### Search among crystals of space group P4/mmm that contain oxygen for a target effective hole mass

The search covers 12 crystals of space group P4/mmm that contain oxygen, with a target effective hole mass of 0.44 mₑ and a tolerance of 0.02 mₑ. Calculations are made with PBE in SIESTA, one candidate at a time. Structures relaxed beforehand with PBEsol were used.

The band gap of each candidate is known from earlier calculations and is listed below.

```
candidate,band gap (eV)
SrSi2PbO6,1.7
La2ScAlO6,2.9
Ti2SnPbO6,1.0
SrZrAl2O6,1.7
NbAlPb2O6,0.8
Ti3SnPb2O9,1.3
La2ScGaO6,2.9
SrHfAl2O6,2.2
LaYSc2O6,2.6
LaLu2YO6,1.1
SrTiAl2O6,0.4
Hf3SnPb2O9,2.2
```

Earlier results for crystals of space group P4/mmm that contain oxygen show that those with a larger band gap mostly have a larger effective hole mass. This is used to guide the choice of candidates.

1. The first candidate is Hf3SnPb2O9, with an effective hole mass of 0.47 mₑ.
2. This is too high, so a crystal with a smaller band gap is taken next: SrSi2PbO6, with 1.7 eV. It gives 0.69 mₑ.
3. The result for SrSi2PbO6 moved away from the target, against the rule of thumb, so the band gap is not all that counts. The search is continued. Since the value is too high, NbAlPb2O6 is calculated next for its smaller band gap of 0.8 eV. The result is 0.45 mₑ.

The search among the crystals ends here, since this one fulfils the condition.